Target: a uniaxial stress of 4.8 GPa for Hf4N3 (I4/mmm), within 0.5 GPa. Calculations with PET-OMat-S in UPET search over strain along [001] under uniaxial stress. Runs can be made at -1.5, -0.75, +0.75 and +1.5 % and at no other settings.

Starting at −0.75 % gives −2.7 GPa. The value so far is too low. Since more stretching needs more tensile stress, the next run uses +0.75 %, which gives 2.4 GPa. A straight line through the last two runs reaches the target at about +1.46 %. The nearest available setting, +1.5 %, gives 4.8 GPa. That is close enough to 4.8 GPa, within tolerance, so no further run is made.